The question is at which biaxial strain in the (001) plane the band gap of SiO2 (C2) equals 6.29 eV, to within 0.01 eV. It is answered by WC calculations carried out in SIESTA. Structures used in these calculations had been relaxed with PBEsol. Runs are available only at the following settings: -1.5, 0, +1.5 and +3 %.

First run: setting 0 %, result 6.37 eV.

This is above the target. One run does not show in which direction to move, so a second run is made at +3 %. It gives 6.13 eV.

A straight line through the two most recent results crosses the target at approximately +1.0 %. Calculated at +1.5 %: 6.29 eV.

The result agrees with the target of 6.29 eV within the tolerance. The search is complete after three runs.